At which strain along [001] under uniaxial stress does the band gap of SnO2 (rutile) reach 3.108 eV, within 0.010 eV? This section answers the question with GLLB-SC calculations in GPAW. Note the two steps: the structures were relaxed with PBEsol, and the properties were calculated afterwards with a different method. Calculations are available at -3, -2, -1 and 0 % and at no other settings.

A first calculation at 0 % yields 3.023 eV.

The first run was made at an extreme setting, and the result was below the target. This leaves settings on one side only. We therefore try −2 % next and obtain 3.183 eV.

A straight line through the last two runs reaches the target at about −1.1 %. The nearest available setting is −1 %, which gives 3.105 eV.

This is within the tolerance, so the search ends after three runs.

For reference, the following table collects every run from this section in the order they were made.

```
strain (%)  band gap (eV)
0                   3.023
−2                  3.183
−1                  3.105
```